A search among crystals of space group Pmmm for a given density

The search covers 12 crystals of space group Pmmm, with a target density of 7.6 g/cm³ and a tolerance of 0.3 g/cm³. The density of one candidate at a time is calculated with PBE in GPAW. Known values of mean atomic mass for all candidates are given below.

```json
[
  {"candidate": "TiTaSiGe", "mean atomic mass (u)": 82.4},
  {"candidate": "NbVW2Si4Ge4", "mean atomic mass (u)": 76.2},
  {"candidate": "HfTaSiGe", "mean atomic mass (u)": 115.0},
  {"candidate": "Cu3SiTe", "mean atomic mass (u)": 69.3},
  {"candidate": "HfTiMo2O8", "mean atomic mass (u)": 45.5},
  {"candidate": "Ta2AgAu", "mean atomic mass (u)": 166.7},
  {"candidate": "ZrTaSiGe", "mean atomic mass (u)": 93.2},
  {"candidate": "NbAlCoNi", "mean atomic mass (u)": 59.4},
  {"candidate": "HfRu2W", "mean atomic mass (u)": 141.1},
  {"candidate": "Ni3Cu", "mean atomic mass (u)": 59.9},
  {"candidate": "Ni3Pd", "mean atomic mass (u)": 70.6},
  {"candidate": "HfTiWMoO8", "mean atomic mass (u)": 52.8}
]
```

In earlier results for crystals of space group Pmmm, the density is mostly higher when the mean atomic mass is higher. This relation is used to select the next candidate.

1. The first candidate is ZrTaSiGe, with a calculated density of 8.8 g/cm³.
2. Too high. Moving to a lower mean atomic mass, the next candidate is NbVW2Si4Ge4 (76.2 u), with a result of 8.6 g/cm³.
3. The value lies above the target, so NbAlCoNi, whose mean atomic mass is lower at 59.4 u, is calculated next. It gives 7.4 g/cm³.

This crystal therefore meets the criterion, and the search stops after three runs.